At which thickness of a film with (010) faces does the band gap of MgSiN2 (Pna2_1) come to 3.52 eV, within 0.02 eV? We answer this with calculations using LAK in VASP. We first relax all structures with PBE and then run the calculations on them. The setup permits runs at 6.5, 9.7, 13 and 16.2 Å. No intermediate or further settings enter the calculation.

The first run, at 6.5 Å, gives 3.14 eV.

With the first setting at the edge of the range and its value too low, the search has only one direction to go. It proceeds to 9.7 Å, which gives 3.41 eV.

Since the last step helps but does not reach the target, we move on to 13 Å and find 3.48 eV.

The last step goes the right way but not far enough, so we continue to 16.2 Å. It gives 3.53 eV.

That meets the tolerance, so no further run is needed.

The table that follows gives the complete list of runs, ordered as we perform them.

| thickness (Å) | band gap (eV) |
|---|---|
| 6.5 | 3.14 |
| 9.7 | 3.41 |
| 13 | 3.48 |
| 16.2 | 3.53 |